At which pressure does the volume per atom of Pd2Ge (P6_3/mmc) come to 15.4 Å³, within 0.1 Å³? Calculations with PBE, run in VASP, are used to settle this. No runs can be made between the listed settings, which are 0, 3, 6 and 12 GPa.

At 6 GPa, the starting point, the result is 14.8 Å³. The latest result is too low. The next setting is taken from the side indicated by the fact that pressure lowers the volume per atom, so the search proceeds to 3 GPa, where the value is 15.0 Å³. Drawing a straight line through the two most recent results puts the target near −3.0 GPa, so the next run uses the closest available setting, 0 GPa, and obtains 15.3 Å³. Since the result falls inside the tolerance, the search is complete after three runs.